The target is a strain normal to the plane of 1.537 % for GaPb2SbO6 (P4/mmm), with a tolerance of 0.100 %. The setting to be varied is the biaxial strain in the (100) plane. All runs use PBE in the unnamed code. The choice of setting is limited. A run can be made at -2, -1, +1 and +2 % only.

At -1 %, the starting point, the value is 0.726 %. The current value is too low. We recall that a crystal that is stretched in a plane usually gets thinner across it. This points to -2 % as the next setting, and the calculation gives 1.502 %. This is within the tolerance. No further run is needed.